The goal is a volume per atom of 12.87 Å³ for ScAl3O6 (Cm), within 0.20 Å³, by adjusting the share of Al replaced by In. The runs below were done with PBEsol in VASP 6.6.1. Of all the settings one might want, only 0, 33.3, 66.7 and 100 % can actually be computed.

The first calculation is at 0 % and yields 9.65 Å³. At an end of the range, the first value was too low. There is nothing further out to try, so the search steps inward to 33.3 %, where the value is 11.06 Å³. Drawing a straight line through the last two points puts the target near 76 %. I used 66.7 %, the closest available setting, and got 11.83 Å³. The result moved toward the target but did not reach it. A run further along, at 100 %, gives 12.87 Å³. This is within tolerance. The answer is 100 %, with 12.87 Å³ against the target of 12.87 Å³, found in four runs.